The following runs, performed with SevenNet-0 in SevenNet 0.13.0, seek the strain along [001] under uniaxial stress that brings the volume per atom of CsRbSc2Se4 (C2/m) to 29.021 Å³, with a tolerance of 0.010 Å³. Calculations are available only at the following settings: -1.5, -1, -0.5 and 0 %.

At −1 %, the initial calculation yields 29.090 Å³. So far the result is too high. It is known that stretching a crystal usually gives it more volume. The search therefore moves to −1.5 %, which yields 29.024 Å³. This value meets the target of 29.021 Å³ within the tolerance, which concludes the search.